We look for the strain along [001] under uniaxial stress that brings the transverse strain of RuO2 (rutile) to 0.355 %, with a tolerance of 0.040 %, using PBEsol calculations in Quantum ESPRESSO. The set of available settings is limited to -1, -0.5, +0.5 and +1 %.

At +1 %, the first calculation gives -0.360 %. At this stage the value is too low. We know that a crystal that is stretched in one direction usually shrinks across it, so we move to -0.5 % and obtain 0.188 %. From a straight line through the two most recent points, the target lies near -0.96 %. At -1 %, the nearest available setting, the result is 0.382 %. That is within the tolerance, so the search finishes after three runs.